Tuning the uniaxial stress of Ga2CdS4 (spinel) by strain along [001] under uniaxial stress

The aim was to find the strain along [001] under uniaxial stress at which the uniaxial stress of Ga2CdS4 (spinel) came to −0.4 GPa, within 0.1 GPa. The runs used PBEsol in GPAW. Only a fixed set of settings was available for the simulations: -2.4, -1.2, +1.2 and +2.4 %.

A first calculation at +1.2 % yielded 0.4 GPa.

With the current value too high, the search drew on a basic fact: more stretching needs more tensile stress. Following it, the next run was made at −1.2 % and gave −0.4 GPa.

The value was within the tolerance of the target, which ended the search after two runs.